Worked example: tuning the band gap of ZrHf2O6 (P-3m1) through the pressure

The task in this exercise is to find the pressure that brings the band gap of ZrHf2O6 (P-3m1) to 3.56 eV, to within 0.01 eV, using PBE as implemented in VASP. Calculations are available only at the following settings: 0, 5, 10 and 15 GPa.

Starting at 0 GPa, the calculation yields 3.50 eV. Our first choice was an extreme setting, and it produced a value that is too low. Only one side of the range is left to search. Running 10 GPa gives 3.61 eV. The linear estimate from the last two runs is about 5.5 GPa. Taking the nearest setting, 5 GPa, we find 3.56 eV. That value lies close enough to the target of 3.56 eV, and the search stops after three runs.